A search over crystals of space group P2_1/m for a given density

The question here is which of 14 crystals of space group P2_1/m has a density of 6.952 g/cm³, within 0.300 g/cm³. The density is calculated with PBEsol in GPAW 26.7.0, one candidate at a time.

For every candidate the mean atomic mass is already available, as shown in the following table.

| candidate | mean atomic mass (u) |
|---|---|
| Ga6Se7 | 75 |
| BaSrPb4 | 176 |
| Ni3Te2 | 86 |
| Co2NiPd | 71 |
| CdPbO2 | 88 |
| MnCoB2 | 34 |
| HfSi2N4 | 42 |
| Cs2ZnCl4 | 68 |
| Ti2CoPtSi2 | 68 |
| HfNiSiGe | 84 |
| AgSbSeS | 85 |
| RbHO | 34 |
| RbGeCl3 | 53 |
| RuMo3 | 97 |

What helps here is that, for crystals of space group P2_1/m, earlier results show a higher mean atomic mass mostly going with a higher density. I picked candidates on that basis. First came Co2NiPd. Its density came out at 10.104 g/cm³. The result lies above the target. The next candidate was MnCoB2, with a lower mean atomic mass of 34 u, and it gave 7.156 g/cm³. Since that is close enough to 6.952 g/cm³, this crystal is the one the search was meant to find, and the search ends after two runs.